The aim is the biaxial strain in the (0001) plane that brings the strain normal to the plane of Cd5SeS4 (R3m) to 0.24 % within 0.05 %. The calculations use Stillinger-Weber in LAMMPS 22 Jul 2025. Calculations are available only at -1, -0.5, +0.5 and +1 %.

A first run at +0.5 % returns -0.26 %. The value so far is too low. Since a crystal that is stretched in a plane usually gets thinner across it, the next run used -0.5 %, which gave 0.25 %. With this, the search for 0.24 % is complete after two runs. Exactly 0.24 % would follow at about -0.480 %, by interpolation between the runs.